Our target is a net spin moment per atom of 0.152 μB, within 0.020 μB, among 12 films with (110) faces that contain copper. The net spin moment per atom is calculated one crystal at a time with PBEsol in the unnamed code.

Earlier calculations give us the mean nearest-neighbour distance of every candidate, listed below.

| candidate | crystal structure | film | mean nearest-neighbour distance (Å) |
|---|---|---|---|
| Al6Ni5Cu4Ru5(110) | – | 10 Å, Cu at the surface | 2.456 |
| MgZn2CuO4(110) | – | 8 Å, Mg at the surface | 1.928 |
| V3CuRu2(110) | – | 13 Å, Cu at the surface | 2.527 |
| Zn2CuGeO4(110) | – | 8 Å, Ge at the surface | 1.894 |
| CoCu2(110) | C2/m | 9.4 Å | 2.387 |
| Ni2Cu5(110) | – | 9 Å, Ni at the surface | 2.408 |
| ErYCu2(110) | Heusler | 4.8 Å | 2.725 |
| Zn2CuPbO4(110) | – | 8 Å, Pb at the surface | 1.903 |
| NiCuPd2(110) | – | 8 Å, Cu at the surface | 2.569 |
| CoCuPt2(110) | Pmmm | 8.6 Å | 2.564 |
| Al6Co5Ni4Cu5(110) | – | 10 Å, Ni at the surface | 2.397 |
| Al2CoCu(110) | P4/mmm | 4.0 Å | 2.471 |

Earlier results for films with (110) faces that contain copper show that those with a larger mean nearest-neighbour distance mostly have a larger net spin moment per atom. We use this to guide the choice. The first candidate is V3CuRu2(110), and its net spin moment per atom comes out as 0.240 μB. Too high, so we move to a smaller mean nearest-neighbour distance and try Ni2Cu5(110) (2.408 Å), which gives 0.100 μB. A linear estimate from the last two results points to a mean nearest-neighbour distance of roughly 2.452 Å. The closest remaining candidate is Al6Ni5Cu4Ru5(110), at 2.456 Å, which gives 0.019 μB. Al6Ni5Cu4Ru5(110) does not follow the rule of thumb, as its result lies further from the target. So the mean nearest-neighbour distance alone does not settle it, and we continue. Since the result is below the target, we pick Al2CoCu(110), with a larger mean nearest-neighbour distance of 2.471 Å. Result: 0.147 μB. Al2CoCu(110) meets the target with 0.147 μB, after four runs in total.